# Finding the biaxial strain in the (100) plane that gives TaInO4 (Cmmm) a chosen volume per atom

Which biaxial strain in the (100) plane gives TaInO4 (Cmmm) a volume per atom of 12.400 Å³ within 0.040 Å³? Runs with PBE in CP2K answer this. Only the settings -2, -1, 0, +1 and +2 % are available for runs.

At +1 % the value is 12.932 Å³.

Current value: too high. Because stretching a crystal usually gives it more volume, the search moves to −1 % and obtains 12.519 Å³.

A straight line through the last two runs reaches the target at about −1.6 %. The nearest available setting, −2 %, gives 12.316 Å³.

Between −2 % and −1 % the result passes 12.400 Å³, but neither setting is close enough. Best available: −2 %, 12.316 Å³. Estimated crossing by linear interpolation: about −1.6 %.